The question for ScC (rock salt) is at which thickness of a film with (001) faces its density of states near the Fermi level reaches 0.73 states/eV per atom, within 0.01 states/eV per atom. We answer it with r2SCAN calculations in VASP 6.6.1. Runs exist for 4.6, 9.3, 13.9 and 18.5 Å and for no other settings, so the question has to be answered on this grid.

The search begins at 13.9 Å, where the value is 0.75 states/eV per atom.

We are above the target, and with only one run the way forward is not clear. At 18.5 Å the value is 0.73 states/eV per atom.

This result is close enough to the target of 0.73 states/eV per atom, and the search stops after two runs.